At which pressure would the lattice parameter a of RbPbI2Br (P4/mmm) come to 6.0578 Å, within 0.0100 Å? This was determined by PBEsol calculations in the unnamed code. Runs were possible only at the following settings: 0, 1, 2, 3 and 4 GPa.

A first calculation was made at 0 GPa. The result was 6.2742 Å. The run left the value too high. As pressure usually shortens the lattice parameters, the setting was moved to 2 GPa, and the result was 6.0876 Å. The change was in the right direction but too small. A run further on, at 3 GPa, gave 6.0174 Å. Between the neighbouring settings 2 GPa and 3 GPa the result crossed the target of 6.0578 Å, but neither setting gave a value within the tolerance, so no setting was found. The closest was 2 GPa at 6.0876 Å. On a straight line between the two results, the target was reached at about 2.4 GPa.

Each run from the steps above appears in the table below, listed in the order of execution.

| pressure (GPa) | a (Å) |
|---|---|
| 0 | 6.2742 |
| 2 | 6.0876 |
| 3 | 6.0174 |